Selection of a crystal by band gap from crystals that contain indium

Among 12 crystals that contain indium, a crystal with a band gap of 2.368 eV, within 0.090 eV, was sought by calculating the band gap of one candidate after another with HSE06@PBE in GPAW. The atomic positions and cell shapes had been optimized beforehand with PBE.

For all candidates, the mean atomic mass is known beforehand, as shown below.

| candidate | mean atomic mass (u) |
|---|---|
| AlIn3B2N6 (P31m) | 39.76 |
| AlGaInN3 (Imm2) | 42.26 |
| Al3Ga2InN6 (Pm) | 34.94 |
| InAlN2 (R3m) | 42.45 |
| InBiF4 (P2_1) | 66.63 |
| GaInTeS (C2) | 86.05 |
| Al2GaInN4 (Pmm2) | 36.82 |
| Al3GaIn2Sb6 (Cm) | 92.57 |
| Al3Ga2InN6 (P1) | 34.94 |
| AlGaIn2P4 (Pc) | 56.28 |
| Al5InSb6 (P31m) | 81.69 |
| LiInTeSe (I2_12_12_1) | 82.08 |

For crystals that contain indium, earlier calculations indicate that the band gap is mostly smaller where the mean atomic mass is higher. The search made use of this.

For InBiF4, the first crystal calculated, the band gap is 3.925 eV. The result lies above the target, and the search moves to a higher mean atomic mass. For Al3GaIn2Sb6 (92.57 u) the calculation yields 0.772 eV. According to a linear estimate, the target corresponds to a mean atomic mass of about 79.44 u. The candidate closest to this among those left is Al5InSb6 (81.69 u), with a result of 1.328 eV. The search ended without a match. Taken together, the results and the rule that guided the search place the sought crystal at a mean atomic mass between 66.63 u and 81.69 u, yet none of the remaining candidates falls within that interval. The closest value obtained was that of Al5InSb6, at 1.328 eV.